Which of 15 crystals of three elements has a minimum direct gap of 0.64 eV, within 0.10 eV? The minimum direct gap is calculated with PBEsol in Quantum ESPRESSO for one candidate at a time. Earlier calculations provide the volume per atom for every candidate, as collected in the following table.

| candidate | volume per atom (Å³) |
|---|---|
| CrBeN2 (P6_3/mmc) | 7.0 |
| Ge4SnTe5 (Cm) | 27.1 |
| ZrGeC2 (P3m1) | 14.1 |
| LaNbS4 (C2/c) | 22.6 |
| BeCdF4 (Cmmm) | 11.1 |
| Mg3NF3 (Pm-3m) | 10.7 |
| TaRhO4 (I4_1md) | 11.0 |
| Ga5B2N7 (R3m) | 9.8 |
| Mg2SO (P4/mmm) | 13.8 |
| Cd3Br4F2 (I4/mmm) | 29.7 |
| Ba3GaN3 (P6_3/m) | 22.3 |
| ZrTiO4 (P-4m2) | 10.4 |
| AuIrS2 (R-3m) | 18.8 |
| InPO4 (P3_121) | 13.9 |
| Tl3BiSe3 (R3m) | 29.4 |

The choice is guided by earlier results for crystals of three elements: in these, a larger volume per atom mostly comes with a smaller minimum direct gap.

The first candidate is CrBeN2, and its minimum direct gap comes out as 1.56 eV. That is too high, so a crystal with a larger volume per atom comes next: Mg2SO, whose volume per atom is 13.8 Å³. It gives 3.12 eV. For Mg2SO, the result moved away from the target, against the rule of thumb, so the volume per atom is evidently not all that counts. The search goes on. With the result above the target, Tl3BiSe3 is chosen for its larger volume per atom of 29.4 Å³. It gives 0.62 eV. Since this is within the tolerance of the target value, this crystal is the one that was looked for, found after three runs.